The target is a volume per atom of 14.600 Å³ for LiZnP (half-Heusler), with a tolerance of 0.050 Å³. The setting varied is biaxial strain in the (111) plane, and each point is calculated with PBEsol in VASP. No settings other than -3, -2, -1 and 0 % can be run.

At 0 %, the first calculation yields 15.221 Å³.

The search moves to −1 %, because the value is too high and stretching a crystal usually gives it more volume. The result there is 14.980 Å³.

By a linear estimate, the target lies at about −2.6 %. The next run uses −3 %, the nearest available, and gives 14.506 Å³.

The target lies between the results at −3 % and −1 %, so the next run is at −2 %, between them. It gives 14.742 Å³.

No setting meets the target. Adjacent settings −3 % and −2 % give results on either side of 14.600 Å³, neither within the tolerance. With 14.506 Å³, −3 % is the closer of the two. A linear estimate between them places the target at about −2.6 %.